Among 8 films that contain manganese, the task is to find one with a maximum atomic spin moment of 3.79 μB, within 0.06 μB. Candidates were run with LDA in the unnamed code, one by one. The table lists the density of states near the Fermi level of the candidates, as obtained in earlier calculations.

```
candidate        crystal structure                    film  DOS within 0.2 eV of the Fermi level (states/eV per atom)
Mg2MnZn3S6(110)                  –  7 Å, Mg at the surface                                                        0.2
MnZnS2(110)                 P4/mmm                   7.3 Å                                                        0.4
MnNiS2(10-10)                 R-3m                   4.8 Å                                                        0.7
Ba2MnZn3S6(110)                  –  7 Å, Ba at the surface                                                        0.2
CaMn2AsP(11-20)               P3m1                   7.5 Å                                                        0.6
MnRhP4(110)                   P2/m                   9.7 Å                                                        0.5
NbMnGe(10-10)                P-62m                  11.0 Å                                                        0.9
MnZn3Sn2S6(110)                  –  7 Å, Sn at the surface                                                        0.2
```

Earlier results for films that contain manganese show that those with a higher density of states near the Fermi level mostly have a smaller maximum atomic spin moment. This guides the choice of the next candidate.

Starting with Mg2MnZn3S6(110), the calculated maximum atomic spin moment is 3.86 μB. That is too high, so a crystal with a higher density of states near the Fermi level comes next: MnZnS2(110), with a density of states near the Fermi level of 0.4 states/eV per atom. It gives 3.81 μB. The calculation for MnZnS2(110) gives 3.81 μB, which meets the target of 3.79 μB. In total the search used two runs.